We want the pressure that brings the volume per atom of Al2Cu (I4/mcm) to 14.24 Å³. A deviation of up to 0.04 Å³ is accepted. The runs use EAM, in LAMMPS 22 Jul 2025. Runs are only possible at 0, 2.5, 5 and 7.5 GPa.

To begin, we take 0 GPa. This yields 14.72 Å³.

The result so far is too high. Physics gives a guide here: pressure lowers the volume per atom. Following it, we choose 5 GPa and obtain 14.23 Å³.

The result falls within the tolerance. No further runs are needed.

For a more precise answer, interpolate between the runs. Exactly 14.24 Å³ corresponds to about 4.90 GPa.